I sought, among 11 crystals of space group Pm-3m, a crystal with a maximum zone-centre phonon frequency without LO shift of 404 cm⁻¹ within 5 cm⁻¹. The maximum zone-centre phonon frequency without LO shift was computed with SevenNet-l3i5 in SevenNet, one candidate at a time.

Earlier calculations provide the volume per atom of every candidate, and I collect them here.

```
candidate  volume per atom (Å³)
Sc3AlC                   18.371
W3SnC                    15.292
VAl3N                    12.893
Hf3InN4                  12.058
Ti3AlN                   14.086
CoRu3Si8                 14.725
V4CN3                     8.788
Y4PN3                    16.972
Ti3InN4                  10.506
Ta3NbC4                  11.291
Zr3InN4                  12.560
```

For crystals of space group Pm-3m, previous results indicate that the maximum zone-centre phonon frequency without LO shift is mostly lower when the volume per atom is larger. This tells me which candidate to take next.

The first candidate is Hf3InN4, with a maximum zone-centre phonon frequency without LO shift of 439 cm⁻¹. This is too high, so I turned to a crystal with a larger volume per atom: VAl3N, whose volume per atom is 12.893 Å³. It gives 467 cm⁻¹. Contrary to expectation, VAl3N moves the result away from the target. The volume per atom is thus only a partial guide, but I keep to the search. Since the value exceeds the target, the next candidate should have a larger volume per atom. I chose W3SnC (15.292 Å³) and obtained 439 cm⁻¹. A straight line through the last two results puts the target at a volume per atom of about 18.291 Å³. Of the remaining candidates, Sc3AlC comes nearest, at 18.371 Å³, and it gives 397 cm⁻¹. On a linear estimate, the target corresponds to a volume per atom of about 17.858 Å³. Among the candidates not yet tried, Y4PN3 is closest with 16.972 Å³. Its result is 407 cm⁻¹. This crystal is the one sought, and five runs were enough to find it.